Using MACE-MPA-0+D3(BJ) in MACE 0.3.16, we searched among 12 crystals of four elements for one whose elastic constant C11 is 320 GPa, allowing a deviation of 10 GPa, and calculated the candidates one by one.

For each of the candidates, the formation energy is available from previous calculations, as shown below.

```
candidate    structure  formation energy (eV/atom)
K2SrH2Br2       P4/mmm                     −1.2756
Cd2SiGeN4          I-4                     −0.4066
CdCu2GeTe4         I-4                     −0.0871
YInCO           P6_3mc                     −1.2102
Cd3Hg3Se5S        P3m1                     −0.3926
KLaHf2O6        P4/mmm                     −3.5357
Sc2Al2InN5         R3m                     −1.2821
LaYAl2O6         P-3m1                     −3.3650
MgSc2SiO6        P-6m2                     −3.1437
Ga2In3As3P2        R3m                     −0.2115
Zn2AlGa3O8        R-3m                     −2.2013
PrSc3B4O12         R32                     −3.2442
```

The selection was guided by the trend seen earlier for crystals of four elements, in which a higher formation energy mostly comes with a lower elastic constant C11.

For CdCu2GeTe4, the first candidate, the elastic constant C11 turned out to be 58 GPa.

With the value below the target, we moved to MgSc2SiO6, whose formation energy of −3.1437 eV/atom is lower, and found 219 GPa.

Since the value lay below the target, the next candidate was KLaHf2O6, which has a lower formation energy of −3.5357 eV/atom, and its calculation returned 326 GPa.

This is the crystal that was sought, so the search ended here after three runs.